Setting the mean nearest-neighbour distance of RhO2 (rutile) by varying the thickness of a film with (100) faces

We determine the thickness of a film with (100) faces at which RhO2 (rutile) has a mean nearest-neighbour distance of 1.9388 Å. The tolerance is 0.0010 Å. Calculations use SevenNet-l3i5 as implemented in SevenNet 0.13.0. Calculations are available only at 4.5, 6.7, 8.9 and 11.2 Å.

The initial setting is 4.5 Å. It yields 1.9320 Å. Starting from the end of the range gives a value that falls short of the target. All remaining settings lie on one side. The next choice is 8.9 Å, giving 1.9490 Å.

The results at 4.5 Å and 8.9 Å bracket the target. The next run uses 6.7 Å, between the two. This yields 1.9394 Å. With this result inside the tolerance, the search stops.

A complete list of runs, in order of execution, follows.

| thickness (Å) | mean nearest-neighbour distance (Å) |
|---|---|
| 4.5 | 1.9320 |
| 8.9 | 1.9490 |
| 6.7 | 1.9394 |